### Looking through crystals that contain gallium for a given band gap

The goal is a band gap of 1.28 eV, within 0.10 eV, found among 10 crystals that contain gallium. The band gap of each candidate is calculated in turn with LDA in SIESTA 5.4.2. Relaxation of the structures was done separately, with PBEsol.

The mean atomic mass of each candidate is known in advance and listed here.

```
candidate    structure  mean atomic mass (u)
GaInSb2           C222                 107.0
Al2Ga3InSb6       P31m                  92.4
Ga2SeS          Pmn2_1                  62.6
Ga2TeS            R-3m                  74.8
ScGa2BN4            Cm                  31.4
GaAlN2          P4/mmm                  31.2
Ga2FeCo           P2_1                  63.6
GaAl3N4             Cm                  25.8
ScAl3Ga2N6          Cm                  29.1
Ga2InBN4            Cm                  40.1
```

Among crystals that contain gallium, a higher mean atomic mass has mostly gone with a smaller band gap in earlier results. That guides the choice here.

Candidate one is Ga2FeCo, which gives 0.00 eV. Since the result is too low, we turn to Ga2InBN4, which has a lower mean atomic mass (40.1 u). It gives 1.26 eV. That matches 1.28 eV within the tolerance, so this is our crystal.